Task: find which of 10 crystals of space group Pm has a band gap of 3.9 eV, within 0.2 eV. The band gap is calculated for one candidate at a time, with PBEsol+D3(BJ) in GPAW. The crystal structures were relaxed beforehand with PBEsol.

The table lists the known mean atomic mass of each candidate.

<table>
<tr><th>candidate</th><th>mean atomic mass (u)</th></tr>
<tr><td>MgZn2CdO4</td><td>41</td></tr>
<tr><td>Al2GaInN4</td><td>37</td></tr>
<tr><td>Ga3In3Sb3As2P</td><td>92</td></tr>
<tr><td>Ga2AsN</td><td>57</td></tr>
<tr><td>SiGe4SnN8</td><td>39</td></tr>
<tr><td>Zn2Hg4Te3Se3</td><td>129</td></tr>
<tr><td>Al3BN4</td><td>18</td></tr>
<tr><td>Ga2PN</td><td>46</td></tr>
<tr><td>Ga2SbN</td><td>69</td></tr>
<tr><td>Al6GaBN8</td><td>22</td></tr>
</table>

In earlier results for crystals of space group Pm, mean atomic mass and band gap mostly move in opposite directions. A higher mean atomic mass points to a smaller band gap. The next candidate is picked on that basis.

First candidate: MgZn2CdO4. Its band gap is 0.7 eV. Below target. Next candidate: Al3BN4, whose mean atomic mass is lower at 18 u. Result: 3.9 eV. This crystal fits the target 3.9 eV. The search ends here, after two runs.